## Finding the pressure that gives TiPt3Si4 (Pm) a chosen lattice parameter b

For TiPt3Si4 (Pm), we look for the pressure at which the lattice parameter b comes to 3.5271 Å, within 0.0030 Å. Each run is a calculation with PBE in VASP 6.6.1. Calculations are available only at the following settings: 0, 1.5, 3, 4.5 and 6 GPa.

A first run at 0 GPa yields 3.5735 Å.

The value so far is too high. Since pressure usually shortens the lattice parameters, the next setting should lie on the side this indicates, so we try 1.5 GPa. It gives 3.5580 Å.

Taking the last two runs and joining them with a straight line, we expect the target at roughly 4.5 GPa. The closest available setting, 4.5 GPa, gives 3.5290 Å.

This is within the tolerance of the target, so the search ends here.